Target: a transverse strain of -0.702 % for ZnSe (zinc blende), within 0.070 %, set by strain along [110] under uniaxial stress. Runs use PBE in GPAW 26.7.0. Calculations are available only at -2.4, -1.2, +1.2 and +2.4 %.

The first run, at -1.2 %, gives 0.340 %. The current value is too high. It is known that a crystal that is stretched in one direction usually shrinks across it, so the search moves to +1.2 % and obtains -0.344 %.

A linear estimate from the last two runs puts the target near +2.5 %. The closest setting available is +2.4 %, which gives -0.690 %. The target -0.702 % is met within the tolerance, which ends the search after three runs.

Below, the same runs appear in the order in which they were carried out.

```
strain (%)  transverse strain (%)
-1.2                        0.340
1.2                        -0.344
2.4                        -0.690
```